This section asks which of 10 crystals of space group I-42d that contain sulfur reaches a band gap of 3.09 eV, to within 0.03 eV. Candidates are calculated one by one with HSE06@PBE in GPAW. The geometries used here come from an earlier relaxation with PBEsol. The table below gives the known mean atomic mass for every candidate.

| candidate | mean atomic mass (u) |
|---|---|
| NaGaS2 | 39.2 |
| NaInS2 | 50.5 |
| CsInS2 | 78.0 |
| SiS2 | 30.7 |
| KInS2 | 54.5 |
| InAgS2 | 71.7 |
| MgCdS2 | 50.2 |
| AlAgS2 | 49.7 |
| Lu2MgS4 | 71.8 |
| SnS2 | 60.9 |

Within crystals of space group I-42d that contain sulfur, earlier results show a trend. Those whose mean atomic mass is higher mostly have a band gap that is smaller. This trend guides which candidate is taken next. Beginning with SnS2, the calculated band gap is 2.78 eV. Being below the target, this calls for a candidate with a lower mean atomic mass. NaInS2, at 50.5 u, gives 2.98 eV. A straight line through the last two results puts the target at a mean atomic mass of about 44.8 u. Of the crystals left, AlAgS2 comes nearest (49.7 u) and gives 3.11 eV. This crystal is therefore the one that was sought.